We search for the share of C replaced by Si at which the volume per atom of C (diamond) reaches 17.544 Å³ within 0.700 Å³, using WC calculations in SIESTA. The available settings are limited to 0, 12.5, 50, 87.5 and 100 %.

Our starting point is 50 %, with a result of 10.501 Å³.

Since one run alone does not reveal the direction and the value is too low, we try 0 % next and obtain 5.744 Å³.

Reversing direction, we calculate at 87.5 % and find 17.407 Å³.

This value is within the tolerance, which ends the search.